Finding the strain along [001] under uniaxial stress that gives WO3 (ReO3 type) the wanted maximum zone-centre phonon frequency without LO shift

Problem: at which strain along [001] under uniaxial stress does the maximum zone-centre phonon frequency without LO shift of WO3 (ReO3 type) reach 601.3 cm⁻¹, to within 2.0 cm⁻¹? We answer this with LDA calculations in GPAW 26.7.0. Keep in mind that calculations are available only at -0.8, 0, +0.8 and +1.6 %, so the answer has to be one of these settings.

The calculation at 0 % comes out at 574.6 cm⁻¹. Too low. To learn which direction helps, we make a second run at +1.6 % and obtain 571.5 cm⁻¹. We moved away from the target, so the next run is at −0.8 %, in the opposite direction. It gives 601.9 cm⁻¹. This meets the target of 601.3 cm⁻¹ within the tolerance, so no further runs are needed. Interpolated between the runs we made, the setting for exactly 601.3 cm⁻¹ is about −0.782 %.